At which biaxial strain in the (110) plane does the volume per atom of Ti4CoNiCu2 (P4mm) reach 14.99 Å³, within 0.03 Å³? I answer this with EAM calculations in LAMMPS. Runs are available at 0, +1.2, +2.4 and +3.6 % and at no other setting.

The first calculation is at 0 %. It gives 14.53 Å³. The current result is too low. I use the fact that stretching a crystal usually gives it more volume to choose the side, and run +2.4 %. The result is 14.97 Å³. The result lies within the tolerance, so I am done after two runs.